This search asks which of 9 crystals of three elements reaches a transverse speed of sound of 5.8 km/s, within 0.1 km/s. We use GFN1-xTB in tblite 0.8.0 and calculate one candidate at a time. Before starting, it helps to look at the mean nearest-neighbour distance of the candidates, which earlier calculations have already provided.

```
candidate  structure  mean nearest-neighbour distance (Å)
B3As2N        Cmc2_1                               1.7469
Si2Ge3C         P3m1                               2.2501
B6PN5           P31m                               1.6164
AlGa4As5         R3m                               2.4727
Ga2In3P5        Imm2                               2.4700
In2AsP            Cm                               2.5892
Si6GeSn           Cm                               2.4411
VGa3O7           R3m                               1.7657
GaIn5P6         P3m1                               2.5406
```

Our choice was guided by earlier results for crystals of three elements, which show that those with a larger mean nearest-neighbour distance mostly have a lower transverse speed of sound.

1. We start with Ga2In3P5. Its transverse speed of sound is 2.7 km/s.
2. Since we are below the target, we look for a smaller mean nearest-neighbour distance. For VGa3O7 it is 1.7657 Å, and the result is 2.3 km/s.
3. The result for VGa3O7 moved away from the target, against the rule of thumb. So the mean nearest-neighbour distance is not all that counts, and we continue the search. Since we are below the target, we look for a smaller mean nearest-neighbour distance. For B6PN5 it is 1.6164 Å, and the result is 9.1 km/s.
4. If the result changes linearly with the mean nearest-neighbour distance through the last two points, the target lies at about 1.6889 Å. We therefore take B3As2N, whose mean nearest-neighbour distance of 1.7469 Å is the closest left, and get 5.8 km/s.

This is the crystal we were looking for, so the search ends here after four runs.